Using r2SCAN+rVV10 in the unnamed plane-wave code, I went through 14 crystals of four elements one at a time to find one with an effective hole mass of 1.2 mₑ, allowing 0.1 mₑ. The geometries came from an earlier relaxation with PBEsol. The table below lists the band gap of each candidate, taken from earlier calculations.

```json
[
  {"candidate": "MgCdSeS (Pmm2)", "band gap (eV)": 2.18},
  {"candidate": "Si3GePbC5 (R3m)", "band gap (eV)": 0.38},
  {"candidate": "AlIn4As2P3 (R3m)", "band gap (eV)": 0.87},
  {"candidate": "Zr2TiPb3O9 (Amm2)", "band gap (eV)": 3.05},
  {"candidate": "HfTiSi4N8 (Pm)", "band gap (eV)": 2.29},
  {"candidate": "Zr2Hf2TiO10 (R-3m)", "band gap (eV)": 2.41},
  {"candidate": "Al2GaB2P5 (R3m)", "band gap (eV)": 0.94},
  {"candidate": "Ba2CrHgS4 (P4/mmm)", "band gap (eV)": 0.70},
  {"candidate": "TaVAl2O8 (Cm)", "band gap (eV)": 2.54},
  {"candidate": "HfSi4CN8 (Pm)", "band gap (eV)": 2.03},
  {"candidate": "MnCoC2O6 (R-3)", "band gap (eV)": 1.18},
  {"candidate": "MnCdC2O6 (R-3)", "band gap (eV)": 2.52},
  {"candidate": "ZnHgPb2S4 (Cm)", "band gap (eV)": 0.90},
  {"candidate": "Si2Ge2PbC5 (R3m)", "band gap (eV)": 0.36}
]
```

In earlier results for crystals of four elements, the effective hole mass was mostly larger when the band gap was larger, which I used to pick the next candidate.

My first pick was MgCdSeS, with a result of 0.5 mₑ. The result was below the target, so the next candidate needed a larger band gap. I chose TaVAl2O8 (2.54 eV), which gave 3.2 mₑ. A linear estimate from the previous two results put the target at a band gap near 2.27 eV. Next was HfTiSi4N8, whose band gap of 2.29 eV was the closest left, and it came out at 1.3 mₑ. Since that was close enough to 1.2 mₑ, this crystal was the one sought.